### Finding the biaxial strain in the (001) plane that gives Ga2CuAgSe4 (I-4) a chosen mean nearest-neighbour distance

At which biaxial strain in the (001) plane does the mean nearest-neighbour distance of Ga2CuAgSe4 (I-4) reach 2.444 Å, within 0.002 Å? Calculations with PBEsol in GPAW 26.7.0 answer this. The choice is limited to -2, -1, 0, +1 and +2 %, since runs are possible only there.

The first result, at -2 %, is 2.421 Å.

0 % comes next and gives 2.435 Å. It was chosen because the value so far is too low and stretching a crystal usually moves its atoms apart.

The last two runs, joined by a straight line, point to about +1.3 %. At +1 %, the nearest available setting, the value is 2.443 Å.

The search therefore ends, since the result is within the tolerance.

All runs described above are collected here in order.

<table>
<tr><th>strain (%)</th><th>mean nearest-neighbour distance (Å)</th></tr>
<tr><td>-2</td><td>2.421</td></tr>
<tr><td>0</td><td>2.435</td></tr>
<tr><td>1</td><td>2.443</td></tr>
</table>